Finding the biaxial strain in the (0001) plane at which LaYBr3Cl3 (P-6) reaches a target band gap

Question: what biaxial strain in the (0001) plane gives LaYBr3Cl3 (P-6) a band gap of 3.33 eV, within 0.01 eV? The runs below use LDA as implemented in CP2K 2026.2. The geometries come from an earlier relaxation with PBE. Available settings: 0, +0.75, +1.5 and +2.25 %. Calculations at other settings are not possible.

The first run, at 0 %, gives 3.42 eV.

My first run used the setting at one end of the range, and its result came out too high. That leaves only settings on one side, so I ran +1.5 % next, which gives 3.32 eV.

It matches the target of 3.33 eV within the tolerance. Search complete.

I estimate by interpolation that exactly 3.33 eV corresponds to about +1.350 %.